Which strain along [11-20] under uniaxial stress puts the transverse strain of SiGe (R-3m) at -0.41 %, within 0.04 %? Calculations with Tersoff in LAMMPS 22 Jul 2025 settle it. Runs are only available at -2, -1, +1 and +2 %.

The first run, at -1 %, gives 0.22 %. The value is too high, and since a crystal that is stretched in one direction usually shrinks across it, the next run uses +2 %. It gives -0.42 %. This is within the tolerance, and the search is done.